Among 12 crystals that contain vanadium, which one has a maximum atomic spin moment of 1.0 μB, to within 0.1 μB? Candidates are calculated one after the other with PBEsol in Quantum ESPRESSO 7.5. The atomic positions and cell parameters were fixed at the result of a preceding relaxation with PBE. Values of the density of states near the Fermi level from earlier calculations are available for each candidate and are shown in the table below.

```
candidate,structure,DOS within 0.2 eV of the Fermi level (states/eV per atom)
Sc3V3Tl2C2,P-4m2,0.6
V3Ga,Pm-3n,1.9
VPtSi,half-Heusler,0.8
Zr2VN3,I4/mmm,0.6
La3V3Tl2C2,P-4m2,0.8
V2NiPt3Si2,Pm,0.8
Sr2TaVO6,P4/mmm,0.2
NbVO4,Cmmm,0.6
Sr2VMnO6,P4/mmm,0.2
VMnN,I-4m2,0.7
HfVC,P3m1,1.1
VMnP,P4/nmm,0.8
```

For crystals that contain vanadium, previous results indicate that the maximum atomic spin moment is mostly smaller where the density of states near the Fermi level is higher. The next candidate is chosen on this basis.

1. The first calculation is carried out for V2NiPt3Si2 and yields a maximum atomic spin moment of 0.7 μB.
2. The value lies below the target. The search therefore moves to Zr2VN3, whose density of states near the Fermi level of 0.6 states/eV per atom is lower, and obtains 1.0 μB.

This is the crystal that was sought, and the search concludes here.